We look among 13 crystals that contain selenium for one with a maximum zone-centre phonon frequency without LO shift of 550.20 cm⁻¹, within 10.00 cm⁻¹. Each candidate is calculated separately with PET-OMAD-S+D3(BJ) in UPET 0.3.1. Below is the mean atomic mass of each candidate, known before the search starts.

| candidate | structure | mean atomic mass (u) |
|---|---|---|
| Be3CdSe3S | R3m | 51 |
| WMoTeSe3 | Pmn2_1 | 107 |
| Na2Al2Se3S | P3m1 | 46 |
| YHSe | P-6m2 | 56 |
| Mg3TeSe2 | P6_3mc | 60 |
| Mg2HgTe2Se | P3m1 | 97 |
| InCd2AuSe4 | I-42m | 107 |
| K2Al2Se3S | P3m1 | 50 |
| MoTeSe | Pmma | 101 |
| Cd4TeSe2S | Pmm2 | 96 |
| Zn6TeSe3S2 | P3m1 | 68 |
| MoSeS | P-6m2 | 69 |
| WMoSe4 | Pmmn | 99 |

Among crystals that contain selenium, a higher mean atomic mass has so far mostly gone with a lower maximum zone-centre phonon frequency without LO shift. This guides the choice of the next candidate.

Our first candidate, Zn6TeSe3S2, gives 337.02 cm⁻¹. As the value falls short of the target, the next candidate is chosen with a lower mean atomic mass. This is Na2Al2Se3S (46 u), which yields 616.48 cm⁻¹. A linear estimate from the last two points suggests a mean atomic mass near 51 u. The closest remaining candidate is Be3CdSe3S, at 51 u, which gives 546.96 cm⁻¹. That makes it the crystal we set out to find.